Choosing a crystal with a set effective electron mass from a group of crystals of three elements

The task was to find which of 9 crystals of three elements had an effective electron mass of 0.528 mₑ, within 0.010 mₑ. The effective electron mass was calculated with WC in PySCF for one candidate at a time. For the geometry, structures that had previously been relaxed with PBEsol were used. The table below lists the band gap of each candidate, taken from earlier calculations.

| candidate | structure | band gap (eV) |
|---|---|---|
| Al4As3P | P-43m | 1.4 |
| K4Br3Cl | Im-3m | 4.2 |
| Tl3AsS3 | R3m | 0.6 |
| LaPtSb | half-Heusler | 0.4 |
| Si2GeO6 | C2 | 4.7 |
| Zn2SeS | P3m1 | 1.3 |
| Al3Sb2As | P3m1 | 0.4 |
| Al4AsP3 | P-43m | 1.2 |
| AlIn3N4 | P-43m | 0.5 |

Earlier results for crystals of three elements showed that those with a larger band gap mostly had a larger effective electron mass, and this was used to guide the choice of candidates.

1. The search began with Al4AsP3. Its effective electron mass came out as 0.299 mₑ.
2. Since the result was below the target, I moved to a larger band gap and took K4Br3Cl (4.2 eV). This gave 0.332 mₑ.
3. To bring the value up, a candidate with a larger band gap was needed. The choice was Si2GeO6, at 4.7 eV, and its result was 0.528 mₑ.

This was the crystal that was being looked for, so the search ended.